We determine the biaxial strain in the (001) plane at which ZrVSe4 (Pc) attains a mean nearest-neighbour distance of 2.526 Å to within 0.001 Å, using LDA in CP2K 2026.2. Runs can be carried out only at -0.8, 0, +0.8 and +1.6 %, with no intermediate settings.

The search begins at +0.8 %, with a result of 2.515 Å.

The value obtained so far is too low. It is known that stretching a crystal usually moves its atoms apart, so the search moves to +1.6 % and obtains 2.526 Å. This value falls inside the tolerance, which concludes the search.